Search over strain along [001] under uniaxial stress for a chosen mean nearest-neighbour distance of ZrHf3O8 (I-42m)

Which strain along [001] under uniaxial stress gives ZrHf3O8 (I-42m) a mean nearest-neighbour distance of 2.0672 Å, within 0.0005 Å? Each run is a PET-MAD-S 1.6 calculation in UPET 0.3.1. Only the settings -3, -2, -1 and 0 % are open for runs.

Run 1 at -1 % yields 2.0640 Å. This is too low, but one point gives no direction. Trying -3 %, which gives 2.0700 Å. On a straight line through the last two runs, the target falls at about -2.1 %. The run at -2 %, closest to that, gives 2.0669 Å. That lies close enough to the target of 2.0672 Å, and the search stops here after three runs.